The question here is at which strain along [001] under uniaxial stress the band gap of SnSiO4 (Cmmm) comes to 1.597 eV, to within 0.004 eV. Calculations with PBE in PySCF 2.15.1 are used to find it. Calculations can be run only at the settings -1, -0.5, 0, +0.5 and +1 %.

At -0.5 %, the first calculation yields 1.641 eV. Since the result is too high and one run does not show which way to move, a second run follows at 0 %. It yields 1.620 eV.

Fitting a straight line to the last two points, we expect the target at roughly +0.55 %. The closest available choice, +0.5 %, yields 1.598 eV. With this, the target of 1.597 eV is met within the tolerance, and we stop.

All runs described above are summarised in the next table, in the order in which they were made.

| strain (%) | band gap (eV) |
|---|---|
| -0.5 | 1.641 |
| 0 | 1.620 |
| 0.5 | 1.598 |